**Search over strain along [100] under uniaxial stress for a given band gap of GaInO3 (Cmc2_1)**

The question is which strain along [100] under uniaxial stress brings the band gap of GaInO3 (Cmc2_1) to 3.29 eV, with a tolerance of 0.01 eV. It is answered with HSE06+D3(BJ) calculations in the unnamed code. The available settings are limited to -1.5, -0.75, 0, +0.75 and +1.5 %.

At 0 %, the first calculation gives 3.40 eV. A second run at +1.5 % is needed to establish the direction, since the first value is too high. It gives 3.29 eV. This meets the target within the tolerance. The search ends after two runs.